Target: a density of 14.905 g/cm³ for Ta8C5 (R-3m), within 0.020 g/cm³, reached by adjusting the strain along [0001] under uniaxial stress. Method: MACE-MPA-0, in MACE 0.3.16. The possible settings for a run are limited to -1.5, 0, +1.5 and +3 %, so the answer has to be found among these values.

Starting at 0 %, the result is 14.819 g/cm³. So far the result is too low. It is known that stretching a crystal usually lowers its density. The search therefore continues with -1.5 %, and the calculation returns 14.912 g/cm³. That is within the tolerance, and no further run is needed. An exact value of 14.905 g/cm³ would, by interpolation, lie at about -1.39 %.